Using r2SCAN in VASP 6.6.1, I compute the density of states near the Fermi level of one candidate after another among 12 crystals of the Cu3Au type that contain gold until one is at 1.37 states/eV per atom to within 0.04 states/eV per atom.

The mean nearest-neighbour distance for every candidate is known from previous runs. Here they are:

| candidate | mean nearest-neighbour distance (Å) |
|---|---|
| Li3Au | 2.7924 |
| GaAu3 | 2.8960 |
| AgAu3 | 2.9114 |
| VAu3 | 2.8939 |
| Au3Sn | 2.9963 |
| AuPd3 | 2.8046 |
| Ni3Au | 2.5907 |
| YAu3 | 3.0593 |
| V3Au | 2.7226 |
| InAu3 | 2.9648 |
| MgAu3 | 2.9043 |
| Au3Pb | 3.0655 |

From what I have seen before for crystals of the Cu3Au type that contain gold, the density of states near the Fermi level tends to fall as the mean nearest-neighbour distance rises. I pick candidates on that basis. First run: Au3Pb, with a density of states near the Fermi level of 0.31 states/eV per atom. That falls short, so I went to a smaller mean nearest-neighbour distance with Li3Au (2.7924 Å): 0.31 states/eV per atom. Below target. Next candidate: Ni3Au, mean nearest-neighbour distance 2.5907 Å, which is smaller. It gives 1.37 states/eV per atom. Good enough: this crystal meets the target, and it took three runs.